Among 12 crystals of space group P3m1, we looked for one with a band gap of 2.821 eV, allowing 0.070 eV, and evaluated the candidates one by one with PBEsol0 in PySCF. Before the calculations, the structures were relaxed with a different method, PBE.

The candidates and their known mean atomic mass are as follows.

| candidate | mean atomic mass (u) |
|---|---|
| Hg2TeSe | 151.94 |
| Pb2TeSe | 155.24 |
| Cd2HgTe3 | 134.70 |
| Al3As2P | 43.63 |
| CuAuI2 | 128.58 |
| InAlN2 | 42.45 |
| Al2GaSb3 | 81.49 |
| Al2GaAs3 | 58.08 |
| Cd2HgS3 | 86.93 |
| Al3InP4 | 39.96 |
| Al2GaN3 | 27.62 |
| Al2GaP3 | 36.10 |

The choice is guided by earlier results for crystals of space group P3m1, in which a higher mean atomic mass mostly came with a smaller band gap.

1. A first calculation for Al2GaP3 yields a band gap of 2.914 eV.
2. Since the result is too high, we chose Al3InP4, whose mean atomic mass is higher at 39.96 u, and obtained 2.832 eV.

That is close enough to the target, 2.821 eV, and the search ends with this crystal after two runs.